### Finding the pressure that gives BiFeO3 (R3c) a target volume per atom

This page tracks a search for the pressure that brings the volume per atom of BiFeO3 (R3c) to 12.44 Å³ within 0.03 Å³, with each run done in UPET 0.3.1 at the PET-OMat-S level. The settings open to us are 0, 1.5, 3, 4.5 and 6 GPa, and no runs are possible in between.

The first run, at 0 GPa, gives 12.93 Å³.

Our current value is too high. Physics points the way here: pressure lowers the volume per atom. Following that, we moved to 1.5 GPa and obtained 12.74 Å³.

The linear estimate from the last two runs is about 3.9 GPa. The closest setting we can use is 4.5 GPa, which yields 12.42 Å³.

The result is within the tolerance, which completes the search after three runs.